### Screening crystals that contain tin for a given transverse speed of sound

Search over 15 crystals that contain tin for a transverse speed of sound of 2.92 km/s, to within 0.09 km/s. Calculations: PET-OMat-S in UPET 0.3.1, one crystal at a time.

Each candidate's mean atomic mass, known beforehand, is listed below.

| candidate | structure | mean atomic mass (u) |
|---|---|---|
| Sn3P4 | P6_3/m | 69 |
| TiVCo4Sn2 | P4/nmm | 71 |
| Sn4Te3S5 | R3m | 85 |
| Sn6Pb2Te2Se5S | Pm | 113 |
| Si5Sn | P3m1 | 43 |
| Cd4SnSe5 | I4/mmm | 96 |
| Sc6TlSnB2 | Fm-3m | 61 |
| Al3Cu2Sn | Fmm2 | 54 |
| NiCu5Sn2 | Pmm2 | 77 |
| Co3GeSnS2 | R-3m | 62 |
| InAgAu2Sn4 | P2/m | 136 |
| MgSnS2 | Pmmm | 52 |
| GeSnTeSe | R3m | 99 |
| CdSnTeS | P4/mmm | 98 |
| CuAu3Sn4 | P-3m1 | 141 |

Past results for crystals that contain tin: where the mean atomic mass is higher, the transverse speed of sound is mostly lower. Choosing candidates on that basis.

1. Began with CuAu3Sn4 and got 1.49 km/s.
2. Since the last result is too low, tried Sn4Te3S5 (a lower mean atomic mass, 85 u) and got 1.81 km/s.
3. That is below the target. Moved to a lower mean atomic mass with Si5Sn, at 43 u. Result: 3.87 km/s.
4. From a linear estimate the target should lie at a mean atomic mass of about 62 u. The nearest candidate still untried is Co3GeSnS2, at 62 u, which gives 2.96 km/s.

This crystal meets the target of 2.92 km/s. Search ended after four runs.